The question is at which biaxial strain in the (001) plane the mean nearest-neighbour distance of SnO2 (rutile) reaches 2.104 Å, within 0.003 Å. Calculations with PBE in CP2K 2026.2 provide the answer. Calculations are available only at -3, -2, -1 and 0 %, so the search is confined to these settings.

A first run at -3 % produces 2.045 Å.

Because stretching a crystal usually moves its atoms apart, a result that is too low points to the side of the range where -2 % lies, and the run at that setting gave 2.065 Å.

According to a linear estimate from the last two runs, the target lies near 0.0 %. At 0 %, the nearest setting available, the calculation yields 2.104 Å.

This is close enough to the target of 2.104 Å, and the search ended after three runs.